# Target strain normal to the plane of ZnGa2S4 (I-4) and the corresponding biaxial strain in the (001) plane

The question is at which biaxial strain in the (001) plane the strain normal to the plane of ZnGa2S4 (I-4) comes to 1.8 %, within 0.2 %. It was answered by calculations with r2SCAN using GPAW. Results can be obtained at -2, -1, +1 and +2 %, and at no other settings.

The first run, at +1 %, gave -1.0 %.

Because a crystal that is stretched in a plane usually gets thinner across it, a value that is too low indicates on which side the next setting should lie. Accordingly, -1 % was tried, with a result of 1.0 %.

By a linear estimate, the target is reached at about -1.8 %. The run at the nearest setting, -2 %, yielded 1.9 %.

The target of 1.8 % was thus met within the tolerance, and no further runs were made.

All runs are summarized below in chronological order.

```
strain (%)  normal strain (%)
1                        -1.0
-1                        1.0
-2                        1.9
```